Question: which of these 9 crystals that contain barium reaches a longitudinal speed of sound of 3.96 km/s, within 0.07 km/s? We answer it with PET-OMAD-S in UPET, one candidate per run. Here is the volume per atom for each candidate, taken from earlier calculations.

| candidate | structure | volume per atom (Å³) |
|---|---|---|
| BaCaSi4 | P2/m | 22.78 |
| Ba4S3O | Pm-3m | 29.71 |
| BaFe2P2 | I4/mmm | 17.26 |
| Ba3PbO | Pm-3m | 32.02 |
| BaTiF6 | R-3m | 14.19 |
| BaAl4 | Fmmm | 22.94 |
| BaMg2SbAs | C2/m | 28.97 |
| BaPd | Cmcm | 29.14 |
| Ba2NCl | R-3m | 27.00 |

We use a trend from earlier results. In crystals that contain barium, a larger volume per atom usually comes with a lower longitudinal speed of sound. We start with BaAl4. Its longitudinal speed of sound comes out as 4.87 km/s. Too high. We move to a larger volume per atom and choose Ba4S3O, whose volume per atom is 29.71 Å³. The result is 4.27 km/s. The value is above the target. So the next crystal should have a larger volume per atom. Ba3PbO has 32.02 Å³, and it gives 3.26 km/s. After three runs, no crystal was found. The results point to a volume per atom from 29.71 Å³ to 32.02 Å³. None of the remaining candidates falls in this window. Ba4S3O came closest, at 4.27 km/s.